Determination of the pressure at which RuO2 (rutile) attains a specified mean nearest-neighbour distance

A value of the pressure is sought for which RuO2 (rutile) has a mean nearest-neighbour distance of 1.943 Å, within 0.001 Å. The mean nearest-neighbour distance is calculated with PBE using ABINIT. No settings other than 0, 1.5, 3 and 4.5 GPa are available for runs.

A first calculation is made at 0 GPa, with the result 1.952 Å. A value that is too high has been obtained up to this point. Given that pressure usually brings the atoms closer together, the next run is made at 3 GPa. The result is 1.943 Å. With this result inside the tolerance, the search is complete after two runs.